**Solution: the biaxial strain in the (001) plane needed for a given band gap of SiGe5N8 (Pm)**

We look for the biaxial strain in the (001) plane that brings the band gap of SiGe5N8 (Pm) to 3.90 eV, allowing a deviation of 0.01 eV. Each run uses HSE06@PBE in GPAW 26.7.0. These calculations use structures that had already been relaxed with LDA. The available settings are 0, +0.5, +1 and +1.5 %, and no other values can be run.

A first run is made at 0 %, and it gives 4.12 eV. Next comes +1 %, which gives 3.99 eV. It is chosen because the first run, made at the extreme setting, gave a value that was too high, so only settings on the opposite side are left to try. From a straight line through the two latest points, the target should be near +1.69 %. At +1.5 %, the nearest possible setting, we get 3.90 eV. No more runs are needed, since this result is within the tolerance of the target.